## Matching a prescribed gap between filled and empty levels within a set of nitrogen-doped crystals

Which of 12 nitrogen-doped crystals has a gap between filled and empty levels of 0.64 eV, within 0.05 eV? We calculate gap between filled and empty levels for one candidate at a time, at the r2SCAN level with VASP 6.6.1. Previously calculated values of the change in volume per atom for all candidates are collected in the table that follows.

```
candidate   crystal structure                     defect  change in volume (%)
LiGaO2                   R-3m  N-doped, cell of 28 atoms                  0.87
AlInO3                    R-3  N-doped, cell of 40 atoms                  0.61
LiCrO2                   R-3m  N-doped, cell of 28 atoms                  0.02
AlInCdO4                 Imma  N-doped, cell of 28 atoms                  0.37
ScZnGaO4                  R3m  N-doped, cell of 28 atoms                  0.61
HfO2                   P2_1/c  N-doped, cell of 24 atoms                  0.96
Mg2Zn2Se3S               P3m1  N-doped, cell of 32 atoms                 -3.10
ZrHfTi2O8                  Pm  N-doped, cell of 24 atoms                  1.08
ZnIn4CdO8               F-43m  N-doped, cell of 28 atoms                  0.48
MnO                      R-3m  N-doped, cell of 28 atoms                 -1.21
ZrSe2                  P2_1/c  N-doped, cell of 24 atoms                 -1.85
Mn2CrO4                  C2/c  N-doped, cell of 28 atoms                 -0.98
```

For nitrogen-doped crystals, earlier results show that a larger change in volume per atom mostly goes with a larger gap between filled and empty levels. This trend guides the choice of the next candidate.

For N-doped AlInCdO4, the first candidate, the calculated gap between filled and empty levels is 0.39 eV. Next is N-doped HfO2, whose change in volume per atom of 0.96 % is larger. Its result is 1.15 eV. Next is N-doped ZnIn4CdO8, whose change in volume per atom of 0.48 % is smaller. Its result is 0.60 eV. The result matches the target of 0.64 eV, so this crystal is the one sought.